Finding the pressure that gives YCd3 (Fm-3m) a chosen volume per atom

Here the pressure serves as the setting to be tuned. The goal is a volume per atom of 21.452 Å³ for YCd3 (Fm-3m), within 0.060 Å³, as calculated with r2SCAN in VASP 6.6.1. The available runs cover the settings 0, 1, 2, 3 and 4 GPa. No other setting can be run.

A first calculation is made at 0 GPa. It yields 22.659 Å³.

The last result was too high. The correction follows from the fact that pressure lowers the volume per atom. The next run was made at 1 GPa. This gave 22.330 Å³.

The last two runs suggest, by a linear estimate, a setting of about 3.7 GPa. The closest available one is 4 GPa. It gives 21.489 Å³.

With this result, the target of 21.452 Å³ is met within the tolerance. The search is complete.